# Pressure and the lattice parameter a of Be2C (antifluorite)

Target: a lattice parameter a of 4.1894 Å for Be2C (antifluorite), within 0.0060 Å. Variable: pressure. Method: PBEsol in Quantum ESPRESSO. Only the following settings are available: 0, 5, 10, 15 and 20 GPa.

The search begins at 0 GPa, with a result of 4.3100 Å. Because pressure usually shortens the lattice parameters and the current value is too high, the next setting to try is 5 GPa. This yields 4.2769 Å. Draw a straight line through the last two results. It meets the target at roughly 18.2 GPa. Next run: 20 GPa, giving 4.1919 Å. The target was 4.1894 Å. This result is within the tolerance, so the search ends.